This study addressed the biaxial strain in the (001) plane required for a density of 18.278 g/cm³ in TiPt3 (Cu3Au type), within 0.040 g/cm³. The density was calculated with AM05 using SIESTA. Only the settings -2.4, -1.2, 0, +1.2 and +2.4 % were available for the calculations.

The first run, at 0 %, gave 17.870 g/cm³. It is known that stretching a crystal usually lowers its density. As the current value was too low, −1.2 % was tried next and yielded 18.073 g/cm³. A straight line through the last two runs reached the target at about −2.4 %. The nearest available setting, −2.4 %, gave 18.290 g/cm³. The search concluded at −2.4 %, where the result of 18.290 g/cm³ met the target, after three runs.